A chosen electron affinity for Si (diamond), reached by varying the thickness of a hydrogen-capped film with (001) faces

The question is at what thickness of a hydrogen-capped film with (001) faces the electron affinity of Si (diamond) equals 3.532 eV, give or take 0.020 eV. Each run is an r2SCAN calculation in VASP. The choice is limited to 4.1, 6.8, 9.5 and 12.2 Å. Settings in between can't be run.

Run one is at 12.2 Å and yields 3.810 eV. Too high on the first run, at the edge of the range. Only one direction is left to search. With 6.8 Å, the result is 3.545 eV. Good enough. The search is finished.